**Screening films with (10-10) faces by surface energy**

This search covers 13 films with (10-10) faces. The goal is a surface energy of 2.6 J/m², within 0.1 J/m². Each candidate is calculated in turn with LDA in VASP. The table below lists the mean nearest-neighbour distance of each candidate. These values come from earlier calculations.

```
candidate	crystal structure	film	mean nearest-neighbour distance (Å)
Zr2HfN3(10-10)	P-3m1	11.0 Å	2.1527
CuO(10-10)	wurtzite	10.8 Å	1.8567
Mg2PtSi(10-10)	P6_3/mmc	11.0 Å	2.5415
InNi(10-10)	P6/mmm	10.4 Å	2.5066
InSb(10-10)	wurtzite	15.7 Å	2.7765
CrSb(10-10)	NiAs type	10.1 Å	2.6399
HfTi2CN2(10-10)	P-3m1	5.3 Å	1.9477
CuPtSn2(10-10)	P-3m1	14.2 Å	2.6068
NiCu(10-10)	R-3m	3.5 Å	2.3529
PtIr(10-10)	R-3m	4.7 Å	2.5246
K2BrCl(10-10)	R-3m	3.8 Å	2.8897
Al5W(10-10)	P6_322	8.4 Å	2.6375
MgAg(10-10)	R-3m	4.3 Å	2.7407
```

Earlier results for films with (10-10) faces show a trend. Those with a larger mean nearest-neighbour distance mostly have a lower surface energy. This trend guides the choice of candidates. Candidate one is Mg2PtSi(10-10). Its calculated surface energy is 1.6 J/m². This is too low. So a crystal with a smaller mean nearest-neighbour distance is next: Zr2HfN3(10-10), with 2.1527 Å. It gives 3.0 J/m². By a straight line through the last two results, the target lies near a mean nearest-neighbour distance of 2.2638 Å. The next candidate is NiCu(10-10), with 2.3529 Å. It gives 2.5 J/m². The search is complete after three runs. This crystal meets the target.